I searched 16 crystals of two elements for a density of 8.458 g/cm³, allowing 0.400 g/cm³ either way, calculating one candidate at a time with PBEsol in VASP. For all candidates the mean atomic mass was known beforehand, as listed here.

```
candidate   structure  mean atomic mass (u)
Al3Co2           R-3m                 39.76
TiSb        NiAs type                 84.81
SrPb3      Cu3Au type                177.30
ScSe        NiAs type                 61.96
Si7C9            P3m1                 19.04
Cu3S4           Fd-3m                 45.55
CaSi2       CdI2 type                 32.08
NbSb2            C2/m                112.14
NiPt2          I4/mmm                149.62
Si3Ge            Imm2                 39.22
NaP3             R-3m                 28.98
GaSi         wurtzite                 48.90
Ag3W            Fm-3m                126.86
MnFe2            Fmmm                 55.54
AlN          P4_2/mnm                 20.49
CdS          wurtzite                 72.23
```

Earlier results show that, among crystals of two elements, a higher mean atomic mass mostly goes with a higher density. This guided which candidate I tried next.

1. The search began with ScSe, which gave a density of 5.163 g/cm³.
2. Too low. I picked NbSb2 next, with a higher mean atomic mass of 112.14 u, and obtained 8.405 g/cm³.

The value is close enough to 8.458 g/cm³, so this crystal is the one I wanted, found after two runs.